The density of Mo2C (Pbcn) as a function of biaxial strain in the (001) plane

Using PBE in Quantum ESPRESSO 7.5, we look for the biaxial strain in the (001) plane at which Mo2C (Pbcn) reaches a density of 8.881 g/cm³, allowing a deviation of 0.020 g/cm³. It is worth keeping in mind that the runs are limited to a fixed set of settings, namely 0, +1, +2 and +3 %.

Our first run is at 0 %. It gives 9.036 g/cm³. Our current result is too high. We know from physics that stretching a crystal usually lowers its density. This points to +1 % as the next setting, and the calculation gives 8.930 g/cm³.

We continue in the same direction to +3 %, since the last step did not go far enough, and obtain 8.718 g/cm³. With the target between the values at +1 % and +3 %, the next setting is +2 %, between the two, and the result is 8.824 g/cm³. No setting meets the tolerance. The target of 8.881 g/cm³ falls between the results for the neighbouring settings +1 % and +2 %, and there is no setting between these two to try. Of the two, +1 % comes closer, giving 8.930 g/cm³. Interpolating linearly, we would expect the target near +1.5 %.